For HfO2 (fluorite), the uniaxial strain along z is varied until the volume per atom is within 0.02 Å³ of 10.10 Å³. All runs use LDA in the unnamed code. Calculations are available only at -3, -2.5, -2, -1.5, -1, -0.5, 0, +1.5, +2, +2.5 and +3 %.

A first calculation at 0 % gives 10.42 Å³. The current value is too high. Since stretching a crystal usually gives it more volume, the next setting is -1 %, which gives 10.32 Å³. A straight line through the last two runs reaches the target at about -3.20 %. The nearest available setting is -3 %, which gives 10.11 Å³. This value meets the target within the tolerance, and the search is finished after three runs.

For reference, the complete list of runs follows, ordered by time of execution.

```
strain (%)  volume per atom (Å³)
0                          10.42
-1                         10.32
-3                         10.11
```